Using the unnamed code with PBE+U+D3(BJ)-ATM, the effective electron mass was computed candidate by candidate to find which of 10 crystals that contain oxygen comes to 0.362 mₑ within 0.030 mₑ.

From earlier calculations, the band gap is already known for every candidate. These values are collected below.

```
candidate           band gap (eV)
ZrGeO4 (P4/nbm)             3.555
Ti2SiSnO8 (I-4m2)           2.478
HfTiSiSnO8 (I-4m2)          2.676
ScAlCu2O4 (P-3m1)           2.388
ZnSn3O4 (I4mm)              1.297
Hf2SiSnO8 (I-4m2)           3.455
BaSc2TiO6 (R32)             2.224
BaSc2SnO6 (R32)             1.254
ScInCu2O4 (P-3m1)           1.315
BaSc2ZrO6 (R32)             3.112
```

Since, for crystals that contain oxygen, a larger band gap has mostly been found together with a larger effective electron mass, this trend served as a guide for the choice.

To begin, ZrGeO4 is taken, giving an effective electron mass of 1.077 mₑ.

Too high. A crystal with a smaller band gap is chosen, ZnSn3O4 (1.297 eV), and gives 0.347 mₑ.

Because this result lies within the tolerance, this crystal is the one sought, identified after two runs.